# Search over pressure for a set density in Y2MnFeO6 (P-6m2)

Question: which pressure brings the density of Y2MnFeO6 (P-6m2) to 5.35 g/cm³, within 0.02 g/cm³? Method: PBEsol in the unnamed plane-wave code. The choice of setting is limited to 0, 4, 8 and 16 GPa.

The search starts at 16 GPa. The result there is 5.69 g/cm³. The last result was too high. The choice of the next setting follows from the fact that pressure raises the density. That setting is 4 GPa. It yields 5.34 g/cm³. This is within the tolerance of the target. The search ends. Interpolation between the runs puts an exact value of 5.35 g/cm³ at about 4.34 GPa.